This entry searches 11 crystals of three elements for a minimum direct gap of 2.219 eV. A deviation of 0.080 eV is accepted. Each candidate is calculated in turn with r2SCAN+rVV10 in VASP.

The following table shows the formation energy for each candidate. The values come from earlier calculations.

```
candidate	structure	formation energy (eV/atom)
LiCdAs	half-Heusler	-0.569
GaInSe2	Cm	-0.601
NaTlS2	R-3m	-0.746
GaGeTe3	P-31m	-0.153
HfPtS4	P3m1	-1.191
LiYTe2	R-3m	-1.542
ZrPCl	P3m1	-1.369
GaInN2	P-62m	0.057
SnPb5O8	P-1	-1.373
HfSiC2	P6_3mc	-0.164
SnPbBr4	P4/nmm	-0.993
```

Among crystals of three elements, a higher formation energy mostly goes with a smaller minimum direct gap. This rule comes from earlier results. It is used to pick the next candidate. The search starts with LiCdAs. The result is 0.429 eV. A result that is too low calls for a lower formation energy. The candidate SnPb5O8 has -1.373 eV/atom. It yields 2.994 eV. The linear estimate from the last two results is a formation energy of roughly -1.130 eV/atom. HfPtS4, with -1.191 eV/atom, is the closest of those left, and its result is 1.734 eV. If the last two results are joined by a straight line, the target corresponds to a formation energy of roughly -1.261 eV/atom. Among those not yet calculated, ZrPCl (-1.369 eV/atom) is nearest, and the result is 2.242 eV. The crystal matches the target within the tolerance. No further candidates are needed.